The runs below search for the biaxial strain in the (111) plane that gives PbTe (rock salt) a band gap of 0.688 eV, allowing 0.020 eV either way. They were done with r2SCAN in GPAW. Structural relaxation was done beforehand with LDA, and the values here were calculated on those structures. Within this data set, results can only be looked up at 0, +0.8, +1.6 and +2.4 %.

At 0 %, the first calculation gives 0.892 eV. The first run used a setting at one end of the available range, and its value came out too high. Only settings on one side of it remain, so the next run uses +0.8 %. It gives 0.786 eV. Drawing a straight line through the last two results puts the target near +1.54 %. The closest setting that can be used is +1.6 %, and it gives 0.682 eV. That lies close enough to the target of 0.688 eV, so no further runs are needed.

The following table gives each of these runs in turn, in the same order as they were carried out.

| strain (%) | band gap (eV) |
|---|---|
| 0 | 0.892 |
| 0.8 | 0.786 |
| 1.6 | 0.682 |